## Search among films with (110) faces for a given surface energy

This section searches 8 films with (110) faces for one with a surface energy of 0.256 J/m² to within 0.060 J/m², calculating the surface energy of each candidate in turn with PET-OMat-S+D3(BJ) in UPET.

Table: mean nearest-neighbour distance of the candidates, from earlier calculations.

| candidate | crystal structure | film | mean nearest-neighbour distance (Å) |
|---|---|---|---|
| CuInS2(110) | I-42d | 3.9 Å | 2.3143 |
| RbCl(110) | CsCl type | 11.0 Å | 3.3901 |
| BAs(110) | zinc blende | 10.2 Å | 2.0420 |
| AlCuTe2(110) | I-42d | 6.4 Å | 2.5631 |
| MgSnAs2(110) | I-42d | 8.7 Å | 2.5925 |
| CdS(110) | zinc blende | 6.3 Å | 2.4953 |
| GaN(110) | zinc blende | 8.0 Å | 1.9139 |
| HgS(110) | zinc blende | 14.6 Å | 2.5264 |

Earlier results for films with (110) faces show that those with a larger mean nearest-neighbour distance mostly have a lower surface energy. This guides the choice of candidates.

AlCuTe2(110) is taken first. Result: 0.515 J/m². The value is above the target. The next candidate, MgSnAs2(110), has a larger mean nearest-neighbour distance (2.5925 Å) and gives 0.734 J/m². The result for MgSnAs2(110) moved away from the target, against the rule of thumb. The mean nearest-neighbour distance is therefore not all that counts. The search continues. Since the result exceeds the target, the search turns to RbCl(110), whose mean nearest-neighbour distance is larger, at 3.3901 Å. Its result is 0.292 J/m². This crystal satisfies the tolerance for the target value 0.256 J/m², which ends the search after three runs.